The task is to find the biaxial strain in the (0001) plane at which the effective electron mass of InAlSb2 (R3m) reaches 0.131 mₑ, within 0.020 mₑ, using r2SCAN calculations in VASP. Runs are possible at -2, 0, +1 and +2 % only, so the answer has to be one of these settings.

The first run, at 0 %, gives 0.060 mₑ. This is too low, and one run does not show which way to go, so a second run is made at -2 %. It gives 0.176 mₑ. The search ends without a match. Settings -2 % and 0 % are neighbours and their results bracket 0.131 mₑ, yet both fall outside the tolerance. Of the two, -2 % comes closest at 0.176 mₑ. Linear interpolation puts the target at about -1.2 %.